# Matching the band gap of BN (P6_3/mmc) to a target value through the biaxial strain in the (0001) plane

For BN (P6_3/mmc), the biaxial strain in the (0001) plane giving a band gap of 3.517 eV (within 0.010 eV) is determined by a series of LDA runs in FLEUR MaX-R8.1. All calculations were performed on structures relaxed with rVV10. No settings other than -1, 0, +1 and +2 % were considered in the runs.

A first run at 0 % gives 3.447 eV. The value is too low. Since one run does not show which way to go, a second run is made at +1 %, giving 3.370 eV. Linear estimation from the last two results gives about −0.9 %. At −1 %, the nearest setting available, 3.524 eV is obtained. This result lies within the tolerance, so no further runs are made.